## Finding the biaxial strain in the (0001) plane that gives AuPd (R-3m) a target strain normal to the plane

For AuPd (R-3m), I searched for the biaxial strain in the (0001) plane that brings the strain normal to the plane to −0.54 % ± 0.10 %. All runs used EAM in LAMMPS. The available settings are limited to -1, -0.5, +0.5 and +1 %, and I have no runs at any other value.

I began with a run at −1 %, which gave 1.16 %.

At this point the result is too high. I know that a crystal that is stretched in a plane usually gets thinner across it, so the next setting to try is −0.5 %. It gave 0.58 %.

From a straight line through the last two runs I expected the target near +0.47 %. The run at +0.5 %, the nearest setting, gave −0.57 %.

The result lies within the tolerance of the target, so no further runs are needed.